Which of 11 crystals that contain silicon has a minimum direct gap of 0.90 eV, within 0.20 eV? To find out, we calculate the minimum direct gap for one candidate after another with r2SCAN+rVV10 in VASP 6.6.1. These calculations start from structures that had already been relaxed with PBE. The mean atomic mass is already known for every candidate and is listed below.

```
candidate           mean atomic mass (u)
ZrSiO4 (Cmmm)                      30.55
SiO2 (P3_121)                      20.03
ZrTi2SiO8 (P-1)                    28.59
Sc2SiGeO7 (Cm)                     27.51
SiGeO4 (Cmmm)                      27.45
SiGe3 (P-4m2)                      61.49
SiO2 (P3_221)                      20.03
CdCu2SiTe4 (I-42m)                 97.25
CdSi2SnO7 (C2)                     36.30
Si5Ge3 (P3m1)                      44.79
SiCO4 (P4/nbm)                     17.35
```

Earlier results for crystals that contain silicon show that those with a higher mean atomic mass mostly have a smaller minimum direct gap, and this guides which candidate to try next.

For ZrTi2SiO8, the first candidate, the calculation yields 1.83 eV. That is too high, so a crystal with a higher mean atomic mass is next: CdSi2SnO7, whose mean atomic mass is 36.30 u. It gives 3.34 eV. Contrary to the rule of thumb, CdSi2SnO7 takes us further from the target, which shows that the mean atomic mass alone does not decide the outcome. We carry on from here. Because the result is too high, we choose SiGe3 next, whose mean atomic mass of 61.49 u is higher. Its value is 0.82 eV. Since the result agrees with the target value, 0.90 eV, within the tolerance, this is the crystal we wanted.